We sought the biaxial strain in the (0001) plane at which the mean nearest-neighbour distance of Zr3Ge3N8 (R3) reaches 1.919 Å within 0.001 Å, using PBE calculations in VASP. Calculations are available only at the following settings: 0, +0.8, +1.6 and +2.4 %.

The search started at 0 % with a result of 1.913 Å. Because stretching a crystal usually moves its atoms apart, a value that is too low indicates on which side the target lies. The next run was therefore made at +0.8 % and yielded 1.916 Å. A linear estimate from the last two results places the target near +1.60 %. At the closest available setting, +1.6 %, we obtain 1.919 Å. With the target of 1.919 Å reproduced within the tolerance, the search is complete.